The question here: at what share of Mo replaced by Nb does the lattice parameter a of Mo (bcc) reach 3.1313 Å, within 0.0070 Å? We answer it with PBEsol calculations in VASP. Keep in mind that the runs are limited to 0, 25, 50, 75 and 100 %.

We start at 50 % and get 3.1941 Å.

That is too high, and one run cannot tell us which way to go, so we try 100 % next. It gives 3.2682 Å.

Drawing a straight line through the last two results, we expect the target at about 8 %. At 0 %, the nearest setting we can use, the result is 3.1317 Å.

That is within the tolerance, so the search ends here after three runs.